Shortest interatomic distance of MoSe2 (2H-MoS2 type) as a function of pressure

The aim is to find the pressure for which MoSe2 (2H-MoS2 type) has a shortest interatomic distance of 2.373 Å, with a tolerance of 0.009 Å. Each run is a calculation with PBE+D3(BJ) in the unnamed code. Calculations are available only at the following settings: -2, -1, 0, 3, 7, 15, 30, 50, 75 and 100 GPa.

Starting at 0 GPa, we obtain 2.526 Å. Given that the value is too high and that pressure usually brings the atoms closer together, the appropriate next setting is 7 GPa. It yields 2.500 Å.

Drawing a straight line through the last two results, we expect the target at about 41.2 GPa. The run at 50 GPa, the nearest setting we can use, gives 2.411 Å. From a linear estimate based on the last two runs, the target should lie at about 68.4 GPa. Running at 75 GPa, the closest available setting, gives 2.379 Å. Since this is within the tolerance, the search is complete.